### Search for a target density among crystals of space group R3m that contain selenium

The search seeks, among 11 crystals of space group R3m that contain selenium, one with a density of 6.6 g/cm³ to within 0.1 g/cm³, calculating each candidate in turn with PET-MAD-S 1.6+D3(BJ) in UPET.

For each candidate the mean atomic mass is known beforehand:

| candidate | mean atomic mass (u) |
|---|---|
| MgZnSe2 | 61.91 |
| Ga2TeSe | 86.50 |
| In4TeSe2S | 97.11 |
| BiSb3Te3Se3 | 119.40 |
| In2TeSe | 109.05 |
| Cd7Se2S5 | 78.94 |
| MgCdSeS | 61.94 |
| ZnInAsSe | 83.52 |
| Bi2Te2Se | 150.43 |
| Al2TeSe | 65.13 |
| BiSb3Te5Se | 129.12 |

In earlier results for crystals of space group R3m that contain selenium, those with a higher mean atomic mass mostly showed a higher density. Candidates are chosen with this in mind. The first calculation, of In4TeSe2S, yields 5.4 g/cm³. Too low, so the search turns to a higher mean atomic mass, choosing BiSb3Te5Se (129.12 u), which gives 6.7 g/cm³. It is thus the crystal sought, found after two runs.